### Which of the crystals of space group P-6m2 that contain iodine reaches the wanted density of states near the Fermi level?

Among 11 crystals of space group P-6m2 that contain iodine, we look for a density of states near the Fermi level of 0.62 states/eV per atom within 0.02 states/eV per atom, running r2SCAN calculations in VASP for one candidate at a time. The crystal structures come from an earlier relaxation with rev-vdW-DF2.

The following table gives the known mean atomic mass for each candidate.

```
candidate	mean atomic mass (u)
WMoBi2I2	159
WSbI	144
CrPI	70
WAsI	129
RuWP2I2	100
CrSbI	100
MoAsI	99
VMoP2I2	77
CrWP2I2	92
MoSbI	115
WMoAs2I2	114
```

Among crystals of space group P-6m2 that contain iodine, a higher mean atomic mass mostly goes with a higher density of states near the Fermi level, according to earlier results. The search uses this to pick candidates.

First we calculate CrSbI and obtain 0.75 states/eV per atom.

To bring the value down, we take VMoP2I2, a crystal with a lower mean atomic mass of 77 u. The result is 0.42 states/eV per atom.

The linear estimate through the last two points is a mean atomic mass of 91 u. The nearest candidate still open is CrWP2I2, with 92 u. The result is 0.63 states/eV per atom.

With 0.63 states/eV per atom, CrWP2I2 reaches the target of 0.62 states/eV per atom. The search takes three runs.